Using Quantum ESPRESSO at the PBE level, we search for the biaxial strain in the (010) plane at which the volume per atom of Ga2SiO5 (Pnma) equals 11.39 Å³ within 0.02 Å³. The available runs are restricted to settings of -3, -2, -1 and 0 %.

An initial calculation at 0 % yields 11.72 Å³. The value obtained so far is too high. Since stretching a crystal usually gives it more volume, the next run used −1 %, which gave 11.56 Å³. From a linear estimate through the last two points, the target is expected near −2.1 %. We therefore run at −2 %, the closest available setting, and obtain 11.40 Å³. With this result inside the tolerance, the search is complete after three runs in total.